At what biaxial strain in the (001) plane does C (diamond) have a c-axis lattice thermal conductivity at 300 K of 2570.3 W/(m K), within 30.0 W/(m K)? PBEsol runs in VASP are used to find out. At -1.6, -0.8, +0.8 and +1.6 % a run is possible, and at no other setting.

Starting at +1.6 % yields 2062.2 W/(m K). Already at an end of the range, the first run gave a value that is too low. That leaves settings on one side only. Next is +0.8 %, which gives 2220.3 W/(m K).

From the last two runs, a linear estimate gives roughly -0.97 %. -0.8 % is the nearest setting on offer, and it yields 2550.6 W/(m K). That is within the tolerance of the target, so the search ends.